It was to be found at which volume per atom the pressure of LaSb (rock salt) comes to 17.8 GPa, within 5.0 GPa. For this, calculations were run with LDA in VASP 6.6.1. Calculations are restricted to the settings 15.376, 27.336, 31.436, 32.348, 32.461, 33.259, 33.487, 34.17, 34.512, 35.992 and 36.562 Å³, and no others can be run.

First, a run at 34.512 Å³ was made, giving -2.8 GPa.

Because the result so far was too low and a smaller volume means a higher pressure, 32.461 Å³ was chosen next. It gave 0.7 GPa.

A straight line through the last two runs reaches the target at about 22.44 Å³. The nearest available setting, 27.336 Å³, was run next and gave 16.1 GPa.

The tolerance is met by this value, so the search was concluded.

For reference, the runs are collected in the table below, in order of execution.

| volume per atom (Å³) | pressure (GPa) |
|---|---|
| 34.512 | -2.8 |
| 32.461 | 0.7 |
| 27.336 | 16.1 |